Using PBE in VASP 6.6.1, the volume per atom was computed candidate by candidate to find, among 13 crystals of space group P1 that contain selenium, one at 32.2 Å³ within 0.3 Å³. The mean atomic mass, already known for every candidate, is listed in the following table.

| candidate | mean atomic mass (u) |
|---|---|
| Zn4Ag4SiSnTe6Se4 | 96 |
| Mg4Se | 35 |
| HfSn2Se6 | 99 |
| SnAs2Se | 87 |
| Si3Bi2TeSe2 | 98 |
| Sn4Se3S | 93 |
| Pb3Te2Se | 159 |
| Sn3Se2S | 91 |
| Cd3TeSe2 | 104 |
| Zn5Se2S3 | 58 |
| PrYSe3 | 93 |
| Cd2HgSe3 | 110 |
| TiGeSe4 | 73 |

Candidates were chosen according to earlier findings for crystals of space group P1 that contain selenium, in which a higher mean atomic mass mostly accompanied a larger volume per atom.

First, 29.3 Å³ was obtained for Zn4Ag4SiSnTe6Se4.

To raise the result, we selected Cd3TeSe2, whose mean atomic mass of 104 u was higher, and obtained 32.0 Å³.

The search among crystals ended here, as this candidate matched the target within the tolerance.